### The strain along [0001] under uniaxial stress at which Ga2O3 (R-3c) reaches a chosen volume per atom

The task is to find the strain along [0001] under uniaxial stress at which Ga2O3 (R-3c) has a volume per atom of 10.419 Å³, to within 0.010 Å³. The volume per atom is calculated with GFN1-xTB in tblite 0.8.0. Runs are possible at -1.2, 0, +1.2 and +2.4 % and at no other setting.

The search begins with a run at +1.2 %, which gives 10.491 Å³. It is known that stretching a crystal usually gives it more volume. Since the value so far is too high, this points the search toward -1.2 %, and that setting gives 10.353 Å³.

The linear estimate from the last two runs is about -0.1 %. The closest setting we can use is 0 %, and there the result is 10.421 Å³. That result is close enough to 10.419 Å³, and the search stops after three runs.

The table below lists every run described above, in the order in which it was made.

| strain (%) | volume per atom (Å³) |
|---|---|
| 1.2 | 10.491 |
| -1.2 | 10.353 |
| 0 | 10.421 |